This search looks for the strain along [001] under uniaxial stress at which HfNbCr2Mo4 (P4/mmm) reaches a volume per atom of 15.433 Å³, within 0.010 Å³. I ran the calculations with r2SCAN in VASP 6.6.1. The available settings are limited to -1, 0, +1 and +2 %, and I have no runs at any other value.

The first run, at -1 %, gave 15.249 Å³.

At this point the result is too low. I know that stretching a crystal usually gives it more volume, so the next setting to try is 0 %. It gave 15.320 Å³.

From a straight line through the last two runs I expected the target near +1.6 %. The run at +2 %, the nearest setting, gave 15.460 Å³.

The results at 0 % and +2 % enclose the target. A run at +1 % gave 15.390 Å³.

This search stops without a setting that meets the tolerance. The target of 15.433 Å³ falls between the results of the adjacent settings +1 % and +2 %, and neither is close enough. The best available is +2 %, which gave 15.460 Å³. A linear estimate between them places the target at about +1.6 %.

The following table gives each run I performed, in the order in which it was done.

```
strain (%)  volume per atom (Å³)
-1                        15.249
0                         15.320
2                         15.460
1                         15.390
```